The task is to find the biaxial strain in the (001) plane at which TiRu (CsCl type) has a maximum zone-centre phonon frequency without LO shift of 223.58 cm⁻¹, to within 0.90 cm⁻¹. Calculations with PBE, run in CP2K 2026.2, are used for this. Runs can be carried out at -2.4, -1.6, -0.8 and 0 %, and at no other setting.

We begin at −1.6 %, which yields 229.06 cm⁻¹. The value is above the target. Since a single point gives no direction, a second run follows at −2.4 %. It gives 234.74 cm⁻¹. A linear estimate gives about −0.83 %. The next run uses the nearest available setting, −0.8 %, and yields 222.96 cm⁻¹. This is within the tolerance, so the search ends.